Among 13 crystals of three elements, one with a maximum zone-centre phonon frequency without LO shift of 323 cm⁻¹ is wanted, to within 20 cm⁻¹. The maximum zone-centre phonon frequency without LO shift is obtained for each candidate in turn with PBEsol, using VASP 6.6.1. Earlier calculations provide the bulk modulus of every candidate, as listed in the following table.

| candidate | structure | bulk modulus (GPa) |
|---|---|---|
| Ca2PCl | R-3m | 38.9 |
| K2AuP | Cmcm | 25.1 |
| HfPtSi | Pnma | 209.7 |
| HfNbO4 | P-4m2 | 212.0 |
| GaCd3N | Pm-3m | 74.1 |
| AlCu2Ag | Heusler | 137.7 |
| Cd2TeS | R-3m | 67.3 |
| YHfN2 | R-3m | 228.1 |
| Hf2Al3Ir | R-3m | 163.8 |
| Ca2MgTe3 | P-3m1 | 43.5 |
| SrAg2Se2 | P-3m1 | 57.1 |
| Si4SnC5 | P3m1 | 197.7 |
| LiLuCu2 | Heusler | 69.8 |

Previous work on crystals of three elements shows that a higher bulk modulus usually goes with a higher maximum zone-centre phonon frequency without LO shift. Within crystals of three elements, this serves as a guide when choosing which candidate to calculate.

Beginning with Cd2TeS, the result is 191 cm⁻¹. That falls short, so the next candidate is GaCd3N, with a higher bulk modulus of 74.1 GPa. The calculation gives 375 cm⁻¹. Since the result exceeds the target, LiLuCu2 is chosen next for its lower bulk modulus of 69.8 GPa. Its value is 341 cm⁻¹. This crystal matches the target within the tolerance and is the one sought.